The task was to find the biaxial strain in the (001) plane that brought the in-plane stress of PtS (P4_2/mmc) to 2.18 GPa, within 0.20 GPa. Calculations were done with WC in GPAW. The search was limited to the settings for which runs were possible, namely -1.5, -0.75, +0.75 and +1.5 %.

The search began at -1.5 %, with a result of -2.39 GPa. +0.75 % came next and gave 1.15 GPa. It was chosen because the value had been too low and more stretching needs more tensile stress. A straight line through the last two runs reached the target at about +1.40 %. The nearest available setting was +1.5 %, which gave 2.30 GPa. This was within the tolerance, and the search ended after three runs.